Adjustment of biaxial strain in the (0001) plane to reach the required volume per atom of GeBi3SbTe7 (P3m1)

This memo records a search for the biaxial strain in the (0001) plane at which GeBi3SbTe7 (P3m1) has a volume per atom of 31.5 Å³, within 0.1 Å³, using rev-vdW-DF2 in VASP. Only the settings -4.5, -3, -1.5 and 0 % can be run.

A first calculation at -3 % returns 32.0 Å³.

Stretching a crystal usually gives it more volume. With the value too high, this points to -4.5 % as the next setting. Result: 31.6 Å³.

31.6 Å³ at -4.5 % is within tolerance. The search is complete.